## The strain along [100] under uniaxial stress required for a chosen transverse strain in HfTaNb2N4 (C2/m)

In this exercise, the strain along [100] under uniaxial stress is varied until the transverse strain of HfTaNb2N4 (C2/m) equals -0.307 % within 0.070 %. The values are calculated with PBE using VASP. The admissible settings for a run are -2, -1, +1 and +2 %. No other values can be treated.

The first run, at -1 %, gives 0.352 %. Because a crystal that is stretched in one direction usually shrinks across it, a result that is too high tells us on which side of the current setting to look. The next run uses +2 % and yields -0.669 %.

A straight line through the last two runs reaches the target at about +0.9 %. The nearest available setting is +1 %, which gives -0.335 %. The result therefore meets the target within the tolerance. In total, three runs were needed.